I looked for the strain along [001] under uniaxial stress at which BiO2 (C2/c) has a band gap of 1.212 eV, allowing 0.007 eV either way, using PBEsol in the unnamed code. The calculations can only be carried out at 0, +1, +2 and +3 %, so the answer is limited to these settings.

The first run, at 0 %, gave 1.176 eV. +1 % was tried next, because the first run, made at the end of the range of settings, gave a value that was too low and left candidates on one side only. It gave 1.216 eV. As this is within the tolerance, no further runs were needed. The search took two runs in total. An interpolation between the runs puts the setting for exactly 1.212 eV at about +0.90 %.